Calculations with r2SCAN in VASP serve to determine the thickness of a hydrogen-capped film with (0001) faces at which C (P6_3/mmc) reaches a band gap of 3.130 eV, within 0.030 eV. The accessible settings are limited to 4.1, 8.3, 12.4 and 16.5 Å, and no intermediate values can be run.

A first run at 4.1 Å yields 3.437 eV. With the first run at the end of the available range and its result too high, all remaining candidates lie on one side. 12.4 Å is tried next and gives 2.966 eV. The results at 4.1 Å and 12.4 Å lie on either side of the target. A run at 8.3 Å, between them, gives 3.114 eV. The search is complete, since this value is within the tolerance.

The table below gives every run from this study in the order it was carried out.

| thickness (Å) | band gap (eV) |
|---|---|
| 4.1 | 3.437 |
| 12.4 | 2.966 |
| 8.3 | 3.114 |